Goal: find the pressure that brings the band gap of Cd4SeS3 (Cm) to 1.81 eV within 0.01 eV, using HSE06@PBE calculations in GPAW 26.7.0. Structural relaxation was done separately, with PBE, before the calculations reported here. Only the following settings can be run: 0, 2, 4 and 6 GPa.

My first setting was 0 GPa, which gives 1.72 eV. I began at one end of the available settings. The value was too low, so the only settings left to try were on one side, and I continued with 2 GPa. It gave 1.81 eV. That is within tolerance, so I stopped there.